A target effective hole mass among crystals that contain germanium

This section searches 9 crystals that contain germanium for one with an effective hole mass of 0.74 mₑ, to within 0.02 mₑ. Candidates are calculated one at a time with TASK in GPAW. Before these calculations, the structures were relaxed with a different method, rev-vdW-DF2. Earlier calculations give the band gap for each candidate, as shown in the following table.

\begin{tabular}{lrr}
\hline
candidate & structure & band gap (eV) \\
\hline
InGe2BiS5 & P3m1 & 1.3 \\
Ge2SeS & P2\_1/c & 1.4 \\
Ge2SeS & P2\_1/m & 1.5 \\
Ge4TeSe2S & Pm & 0.9 \\
GeSnO2 & Cmc2\_1 & 2.5 \\
Ge5Sn3TeSe7 & Pm & 1.1 \\
Ge2Sn2Se3S & Pm & 1.2 \\
ZnGeO2 & Cmc2\_1 & 2.3 \\
Ge2Sn2TeSe3 & Pm & 1.0 \\
\hline
\end{tabular}

Earlier results for crystals that contain germanium indicate that a larger band gap mostly goes together with a larger effective hole mass. The choice of candidates was based on this. For Ge2Sn2Se3S, the first candidate, the effective hole mass is 0.36 mₑ. Since the result lies below the target, the next candidate should have a larger band gap. This is GeSnO2, with 2.5 eV, and its calculation gives 0.93 mₑ. With the result too high, ZnGeO2 is chosen next for its smaller band gap of 2.3 eV. It gives 0.75 mₑ. Since this lies within the tolerance, the crystal in question is the one sought, and the search stops after three runs.